A search among crystals of space group Cmcm for a chosen volume per atom

My question here is which of 13 crystals of space group Cmcm reaches a volume per atom of 16.6 Å³, with a tolerance of 0.8 Å³. I answered it by calculating candidates one after another with PBE+D3(BJ) in VASP.

The candidates and their known mean atomic masses are as follows.

| candidate | mean atomic mass (u) |
|---|---|
| Al | 27 |
| GeS | 52 |
| Ga | 70 |
| LaAl3Ag | 66 |
| Cr | 52 |
| SnSe | 99 |
| K | 39 |
| PbS | 120 |
| PbSe | 143 |
| BN | 12 |
| BaSi | 83 |
| HfSi2 | 78 |
| SnS | 75 |

In earlier results for crystals of space group Cmcm, the mean atomic mass and the volume per atom have mostly risen together, a higher mean atomic mass going with a larger volume per atom. I follow this trend in picking the next candidate.

1. The search starts with PbSe. Its volume per atom is 28.1 Å³.
2. Since the value exceeds the target, the next candidate should have a lower mean atomic mass. I chose PbS (120 u) and obtained 25.5 Å³.
3. On a linear estimate, the target corresponds to a mean atomic mass of about 41 u. Among the candidates not yet tried, K is closest with 39 u. Its result is 69.0 Å³.
4. The result for K moved away from the target, contrary to the rule of thumb, so the mean atomic mass is evidently not all that matters. I continue the search nonetheless. Since the value exceeds the target, the next candidate should have a lower mean atomic mass. I chose BN (12 u) and obtained 9.0 Å³.
5. A straight line through the last two results puts the target at a mean atomic mass of about 15 u. Of the remaining candidates, Al comes nearest, at 27 u, and it gives 16.7 Å³.

That matches the target of 16.6 Å³, and the search among the crystals is complete.